# Finding a crystal with a chosen ionisation energy among sheets that contain tin

An ionisation energy of 7.073 eV, to within 0.040 eV, is sought among 9 sheets that contain tin. Each candidate in turn is calculated with LAK in VASP. Before these calculations, the crystal structures were relaxed with PBE+D3(BJ). Previous calculations give the band gap for each of the candidates. These values are set out in the table that follows.

| candidate | form | band gap (eV) |
|---|---|---|
| Hf2SnSe3S3 | 2 layers | 0.91 |
| SnS2 | single layer | 2.26 |
| ZrSn3S8 | 2 layers | 1.37 |
| ZrSn3Se8 | 2 layers | 0.76 |
| ZrSnN2Cl2 | 2 layers | 1.93 |
| SnSe2 | single layer | 1.32 |
| SnSeS | 3 layers | 1.36 |
| TiSn4S10 | 2 layers | 1.21 |
| GeSn2Se6 | 3 layers | 0.89 |

The choice is guided by earlier results for sheets that contain tin: within that group, those with a larger band gap mostly show a higher ionisation energy. The first candidate is SnS2, with an ionisation energy of 7.239 eV. Too high, so the search moves to a smaller band gap. ZrSnN2Cl2, at 1.93 eV, yields 7.440 eV. The value for ZrSnN2Cl2 departs from the target, contrary to expectation from its band gap. Other factors play a part, and the search proceeds. Since the result exceeds the target, ZrSn3S8 is chosen next for its smaller band gap of 1.37 eV. Its value is 7.092 eV. This is the crystal sought, as its value is close enough to 7.073 eV.